The thickness of a film with (11-20) faces at which ZnCdO2 (P3m1) attains a minimum direct gap of 0.652 eV, within 0.030 eV, is sought through calculations with PBEsol in VASP. The runs are restricted to 6.7, 10.1, 13.5 and 16.8 Å.

The first run, at 16.8 Å, gives 0.406 eV. Since the result at the extreme setting was already too low, the search continues on the one remaining side with 10.1 Å, which gives 0.654 eV. The result matches the target of 0.652 eV within the tolerance, so the search ends after two runs.